**Adjusting the band gap of Ga4As3P (Cm) by varying the biaxial strain in the (001) plane**

The aim of this experiment is to find the biaxial strain in the (001) plane at which Ga4As3P (Cm) has a band gap of 1.197 eV, with a tolerance of 0.004 eV. The runs use r2SCAN+D3(BJ) in GPAW. Within this protocol, a run can be made at each of -3, -2, -1 and 0 %, and at no setting outside this list.

The first run, at 0 %, gives 1.238 eV. The value obtained at the extreme setting used first is too high. This leaves only the settings on one side to be examined, beginning with -1 %, for which the calculation gives 1.224 eV.

Assuming a straight-line dependence through the last two runs, the target would be met at about -2.9 %. At -3 %, the nearest available setting, the result is 1.154 eV. A linear estimate from the last two points puts the target near -1.8 %, so the run is made at -2 %, the closest setting available, and gives 1.197 eV. That is within the tolerance, and no further run is needed.